## Screening nitrogen-doped crystals for a target substitution energy

Which of 9 nitrogen-doped crystals has a substitution energy of 3.673 eV, to within 0.060 eV? To answer this, the substitution energy is calculated for one candidate at a time, with MACE-MPA-0+D3(BJ) in MACE.

Each candidate's change in volume per atom, known from earlier work of this kind, is given in the table that follows.

| candidate | crystal structure | defect | change in volume (%) |
|---|---|---|---|
| Na3SbO3 | I-43m | N-doped, cell of 28 atoms | 0.75 |
| Sn4SeS7 | Pm | N-doped, cell of 24 atoms | -1.97 |
| Nb4Ag2O11 | R3c | N-doped, cell of 34 atoms | 0.08 |
| MgCO3 | R-3c | N-doped, cell of 30 atoms | 1.25 |
| HgO | Pnma | N-doped, cell of 32 atoms | -0.92 |
| La2O3 | P-3m1 | N-doped, cell of 30 atoms | 0.49 |
| MgZnCdO3 | Cm | N-doped, cell of 24 atoms | 0.47 |
| YTaO4 | P2_1 | N-doped, cell of 24 atoms | 1.06 |
| ZrHf2TiO8 | Pm | N-doped, cell of 24 atoms | 0.48 |

Within nitrogen-doped crystals, earlier calculations suggest that a larger change in volume per atom usually comes with a higher substitution energy. That tendency guides which candidate is tried next. The first candidate is N-doped Na3SbO3, whose substitution energy comes out as 4.943 eV. That is too high, so the next candidate is a crystal with a smaller change in volume per atom: N-doped HgO, whose change in volume per atom is -0.92 %. It gives 3.641 eV. That matches the target, 3.673 eV, and the search ends here.